## Finding a crystal with a chosen c-axis Drude plasma energy among crystals of two elements

Which of 11 crystals of two elements has a c-axis Drude plasma energy of 3.392 eV, within 0.300 eV? To answer this, the c-axis Drude plasma energy is calculated for one candidate at a time with PBE in SIESTA. The following table lists the Fermi velocity of the candidates, drawn from calculations carried out earlier.

| candidate | structure | mean Fermi velocity (×10⁵ m/s) |
|---|---|---|
| BaAu2 | P6/mmm | 7.374 |
| Ba2N | R-3m | 3.000 |
| Ca2N | R-3m | 4.817 |
| AlAg | I4_1/amd | 10.427 |
| NiCu | WC type | 3.283 |
| LiAg | I4_1/amd | 8.886 |
| LiPt | WC type | 8.834 |
| LiAg | R-3m | 10.266 |
| CaSi2 | R-3m | 4.129 |
| AgAu | P4/mmm | 12.599 |
| IrRu | WC type | 5.075 |

Among crystals of two elements, a higher Fermi velocity has mostly gone with a higher c-axis Drude plasma energy in earlier results, and the choice of candidates is guided by this.

1. The first calculation, for LiAg (R-3m), yields 6.748 eV.
2. Since the result exceeds the target, BaAu2 is chosen next for its lower Fermi velocity of 7.374 ×10⁵ m/s. Its value is 3.289 eV.

Being within the tolerance, this crystal satisfies the search, and no further candidates are examined.